To find a crystal with a density of states near the Fermi level of 0.404 states/eV per atom (within 0.010 states/eV per atom) among 9 crystals that contain aluminium, I ran HSE06 calculations in the unnamed plane-wave code, one candidate after another. Bear in mind that the structures were relaxed with a different method, r2SCAN, before these runs. For guidance, the table below gives the known mean atomic mass of each candidate.

```
candidate   structure  mean atomic mass (u)
Al4CuW         I4/mmm                    59
Al3RhIr2       P4/mmm                    95
TiAl4Co          Amm2                    36
TiAl4Cu        I4/mmm                    37
Al4CoNiRu2     I4/mmm                    53
Al3Ni2Rh       P4/mmm                    50
Al4CuMo        I4/mmm                    45
Al6NiCuPt2       P3m1                    67
Al3RhRu2       P4/mmm                    64
```

Among crystals that contain aluminium, a higher mean atomic mass usually goes with a lower density of states near the Fermi level, at least in earlier results. That steered which candidates I picked. The first candidate was Al4CuW, with a density of states near the Fermi level of 0.124 states/eV per atom. Since the result is below the target, I picked TiAl4Co, whose mean atomic mass is lower, at 36 u. It came out at 0.409 states/eV per atom. This crystal fits the target, so no further candidates needed checking.